## Searching among crystals of space group Pm-3n for a chosen volume per atom

Our question is which of 11 crystals of space group Pm-3n has a volume per atom of 35.33 Å³, allowing a tolerance of 0.90 Å³. We calculate the volume per atom with PBE in VASP, one candidate after another.

For each candidate the mean atomic mass is known in advance, as the following table shows.

\begin{tabular}{lr}
\hline
candidate & mean atomic mass (u) \\
\hline
V3Si & 45.23 \\
B3C & 11.11 \\
Sc3W & 79.68 \\
Si3Ge & 39.22 \\
NiSi3 & 35.74 \\
CdCl3 & 54.69 \\
Zr3B & 71.12 \\
Ru3B & 78.50 \\
Ba & 137.33 \\
CsBe3S3 & 36.59 \\
Ge3S & 62.49 \\
\hline
\end{tabular}

For crystals of space group Pm-3n, earlier results suggest that a higher mean atomic mass usually goes together with a larger volume per atom. This gives us a useful hint about which candidate to try next.

We begin with Ba, whose volume per atom comes out as 64.93 Å³. Since the result is too high, the next candidate should have a lower mean atomic mass. Zr3B, at 71.12 u, gives 18.33 Å³. That falls short of the target, so we move to a higher mean atomic mass and calculate Sc3W (79.68 u). The result is 21.08 Å³. At this point the search has come to an end without a match. Judging from the results so far and the rule that guided the search, the crystal we are looking for should have a mean atomic mass between 79.68 u and 137.33 u. However, none of the candidates we have not yet tried falls in that range, so there is nothing left to test. The closest result we obtained was that of Sc3W, at 21.08 Å³, after three runs in total.